For Ta3V2CrC6 (C2/m), the biaxial strain in the (100) plane is varied until the density reaches 10.68 g/cm³, within 0.02 g/cm³. Each value comes from PBEsol in VASP. Runs are only possible at the settings 0, +0.8, +1.6 and +2.4 %.

The first run, at 0 %, gives 10.79 g/cm³.

Stretching a crystal usually lowers its density. With the value so far too high, the search continues at +0.8 %, which yields 10.67 g/cm³.

That is close enough to the target of 10.68 g/cm³, and no further runs are needed.